For TiSi (Pnma), we are looking for the strain along [010] under uniaxial stress that gives a density of 4.214 g/cm³ within 0.005 g/cm³. Each run is a PBE calculation in the unnamed code. For now, the set of settings we can run is limited to -1.5, 0, +1.5 and +3 %.

We started at 0 % and got 4.226 g/cm³.

So far the result is too high. Since stretching a crystal usually lowers its density, we moved to +1.5 % next, and that gave 4.199 g/cm³.

Between the neighbouring settings 0 % and +1.5 % lies the target of 4.214 g/cm³, and neither result lands within the tolerance. The nearest is 0 % at 4.226 g/cm³. For reference, a straight line through both results hits 4.214 g/cm³ at about +0.7 %.